## Finding the shear strain between [1-100] and [11-20] that gives HfSeS (P3m1) a target mean nearest-neighbour distance

This page tracks a search for the shear strain between [1-100] and [11-20] that brings the mean nearest-neighbour distance of HfSeS (P3m1) to 2.5639 Å within 0.0009 Å, with each run done in UPET 0.3.1 at the PET-MAD-S 1.6+D3(BJ) level. Runs are only possible at the following settings: 0, +1.5, +3 and +4.5 %.

Starting from 0 %, the result is 2.5828 Å. The first run used the setting at the very end of the range, and its result came out too high. That leaves only the settings on one side of it, so the next run used +1.5 %, which gave 2.5764 Å. A linear estimate based on the last two runs suggests about +4.4 %, so the next run is at +4.5 %, which comes out at 2.5643 Å. That is close enough to the target of 2.5639 Å, and no further runs are needed.

Below, each run mentioned in the text appears once, in the same order as it was made.

```
strain (%)  mean nearest-neighbour distance (Å)
0                                        2.5828
1.5                                      2.5764
4.5                                      2.5643
```